# Pressure needed for a target minimum direct gap in GaBN2 (P-6m2)

GaBN2 (P-6m2): vary pressure until the minimum direct gap is 3.56 eV (tolerance 0.02 eV). Calculated with DSH using VASP. Geometry from a prior relaxation with HSE06+D3. Runs are available only at 0, 1, 2, 3 and 4 GPa.

First run at 1 GPa gives 3.88 eV.

High by more than the tolerance. Second point at 0 GPa: 3.95 eV.

The last step went the wrong way, so the next run is at 2 GPa. It gives 3.84 eV.

Still short of the target. Further on at 4 GPa gives 3.55 eV.

That meets the tolerance. No further runs needed.

Interpolation between the bracketing runs gives about 3.93 GPa for 3.56 eV.